## Setting biaxial strain in the (001) plane to obtain a target effective hole mass for Os2Si3 (Pbcn)

Runs with PBEsol in CP2K were made to find the biaxial strain in the (001) plane at which Os2Si3 (Pbcn) had an effective hole mass of 0.60 mₑ, within 0.05 mₑ. Runs were possible only at the following settings: -1.5, 0, +1.5 and +3 %.

At 0 %, the first run gave 0.27 mₑ. The result was too low. With only one point, the direction was unknown, so +3 % was tried next, and it gave 0.74 mₑ.

A straight line through the last two runs reached the target at about +2.1 %. The nearest setting available was +1.5 %, which gave 0.50 mₑ. No available setting met the tolerance. Settings +1.5 % and +3 % were neighbours whose results bracketed the target of 0.60 mₑ, yet both fell outside the tolerance. The closest result, 0.50 mₑ, came from +1.5 %. Linear interpolation between them placed the target at about +2.1 %.